Calculations with rVV10 in VASP were used to establish at which strain along [110] under uniaxial stress the volume per atom of SnO2 (rutile) comes to 12.669 Å³, with a tolerance of 0.010 Å³. The runs are restricted to the settings -0.8, 0, +0.8 and +1.6 %.

The first setting tested was +0.8 %, giving 12.823 Å³. As the result is too high and stretching a crystal usually gives it more volume, the search was moved accordingly. With 0 %, 12.747 Å³ was obtained. Joining the last two results by a straight line puts the target at roughly -0.82 %. At -0.8 %, the nearest available setting, the result was 12.672 Å³. This is within the tolerance of the target, and the search was ended after three runs.